## Determination of the biaxial strain in the (0001) plane that gave NiBr2 (R-3m) the wanted band gap

Calculations with r2SCAN+rVV10 in VASP 6.6.1 were run to find the biaxial strain in the (0001) plane that brought the band gap of NiBr2 (R-3m) to 1.63 eV within 0.01 eV. Runs were restricted to 0, +0.8, +1.6 and +2.4 %.

At 0 %, the initial run yielded 1.59 eV. The search started from an end setting, where the value was found to be too low. This left settings on one side only. +0.8 % followed and yielded 1.63 eV. The tolerance was met, and the search ended here.